Tuning the strain normal to the plane of ZrHfMoN3 (P3m1) by biaxial strain in the (0001) plane

Using VASP with LDA, runs at several values of the biaxial strain in the (0001) plane are made until the strain normal to the plane of ZrHfMoN3 (P3m1) is within 0.200 % of 1.705 %. Runs are available only at the following settings: -2.4, -1.2, +1.2 and +2.4 %.

The search starts at +1.2 %, which gives -0.902 %. At this point the value is too low. We know that a crystal that is stretched in a plane usually gets thinner across it. Following that, the next choice is -1.2 %, and the result is 0.871 %. From a straight line through the two latest results, the target should be reached at roughly -2.3 %. At -2.4 %, the nearest setting available, the result is 1.803 %. This is close enough to 1.705 %, so no further runs are needed.

Each run described above appears in the table below, in the order in which it was carried out.

```
strain (%)  normal strain (%)
1.2                    -0.902
-1.2                    0.871
-2.4                    1.803
```